The aim was to identify the share of Sn replaced by Ge at which Sn2Sb (P2) has a lattice parameter c of 4.437 Å, within 0.020 Å. To this end, PBEsol calculations were carried out with the unnamed code. Only the settings 0, 12.5, 62.5, 87.5 and 100 % could be sampled in the calculations.

At 62.5 %, a value of 4.192 Å was obtained. As the result fell short of the target and one run does not indicate the direction, a second calculation was performed at 100 %, yielding 3.999 Å. From a straight line through the two most recent points, the target is expected at about 15 %. The run at 12.5 %, the nearest available setting, yielded 4.383 Å. The target is reached at about 0 % according to a straight line through the last two results. At 0 %, the closest available setting, 4.425 Å was found. This result agrees with the target within the tolerance, so that no further runs were required.

All runs described above are listed in the following table in the order in which they were performed.

| share replaced (%) | c (Å) |
|---|---|
| 62.5 | 4.192 |
| 100 | 3.999 |
| 12.5 | 4.383 |
| 0 | 4.425 |